**Locating a desired elastic constant C44 among crystals that contain cadmium**

This section looks among 12 crystals that contain cadmium for one whose elastic constant C44 lies within 0.90 GPa of 25.26 GPa. Each candidate was calculated in turn with AM05 in SIESTA.

The table below lists the formation energy of each candidate, taken from earlier calculations.

| candidate | structure | formation energy (eV/atom) |
|---|---|---|
| Cd2TeSe | P3m1 | -0.39 |
| Ga2CdO4 | I-4 | -1.57 |
| Ga2CdS4 | I-4 | -0.69 |
| Na2Cd3Te4 | P-43m | -0.47 |
| CdS | wurtzite | -0.60 |
| ZnCd3Se4 | P-43m | -0.54 |
| NaCd3 | Cu3Au type | -0.02 |
| MgCdO2 | P3m1 | -1.75 |
| CdCuS2 | P3m1 | -0.25 |
| CdTe | wurtzite | -0.36 |
| Cd2NF | R-3m | -0.56 |
| InCd2AgSe4 | I-42m | -0.44 |

Earlier results show a tendency among crystals that contain cadmium: a higher formation energy mostly goes with a lower elastic constant C44. This served as a guide for the choice.

I began with Ga2CdO4, which gave 39.38 GPa. With the result too high, a higher formation energy was called for, and Ga2CdS4 (-0.69 eV/atom) came next, giving 32.84 GPa. To bring the value down, I chose CdCuS2, whose formation energy is higher at -0.25 eV/atom. Its result was 11.07 GPa. A straight line through the last two results put the target at a formation energy of about -0.54 eV/atom. Of the remaining candidates, ZnCd3Se4 came nearest (-0.54 eV/atom) and gave 25.13 GPa. With this result inside the tolerance, this crystal is the one sought, found after four runs.